**Adjusting the pressure to set the volume per atom of CoNiAsP (Pmm2)**

The aim was to find the pressure that brings the volume per atom of CoNiAsP (Pmm2) to 12.64 Å³, within a tolerance of 0.05 Å³, on the basis of r2SCAN calculations carried out in VASP. Runs can be carried out only at 0, 4, 8 and 16 GPa, with no intermediate settings.

We began at 16 GPa, which yields 11.94 Å³.

It is known that pressure lowers the volume per atom. As the value reached so far is too low, the search moves to the side this points to, where 4 GPa gives 12.61 Å³.

The value is within the tolerance, which ends the search.